Finding the biaxial strain in the (010) plane at which Ga2O3 (C2/m) has the wanted density

We want to find the biaxial strain in the (010) plane at which the density of Ga2O3 (C2/m) comes to 5.41 g/cm³, to within 0.01 g/cm³, using PET-OMat-S calculations in UPET. We can run the calculation at 0, +1, +2 and +3 %, but not at settings between these values.

A first run at 0 % yields 5.66 g/cm³. Our current value was too high. Physics helps here: stretching a crystal usually lowers its density. That fixes the side of the next setting, +1 %, and the run there gave 5.58 g/cm³. From a linear estimate through the last two points, the target lies near +3.1 %. We ran the closest available setting, +3 %, and obtained 5.41 g/cm³. This lies close enough to the target value of 5.41 g/cm³, so no further runs are needed.

The runs described so far are summarised below, in the order in which we made them.

```
strain (%)  density (g/cm³)
0                      5.66
1                      5.58
3                      5.41
```